**Control of the share of N replaced by S to set the gap between filled and empty levels of SiGeN2O (P2_1)**

Objective: the share of N replaced by S at which SiGeN2O (P2_1) has a gap between filled and empty levels of 2.08 eV, to within 0.60 eV. Method: PBE as implemented in CP2K 2026.2. Crystal structures were relaxed beforehand with PBEsol. Calculations are available only at the following settings: 0, 8.33, 12.5 and 25 %.

At 25 %, the initial calculation yields 0.05 eV. An extreme setting was tried first. Its result was too low, which leaves only the settings on one side of it. Of these, 8.33 % is run next and gives 0.77 eV. The last step moved toward the target but not far enough. The next run, at 0 %, gives 3.84 eV. The search ends without a match. Adjacent settings 0 % and 8.33 % bracket the target of 2.08 eV, yet both results fall outside the tolerance. The nearest result is 0.77 eV, from 8.33 %, and a straight line between the two reaches the target near 4.8 %.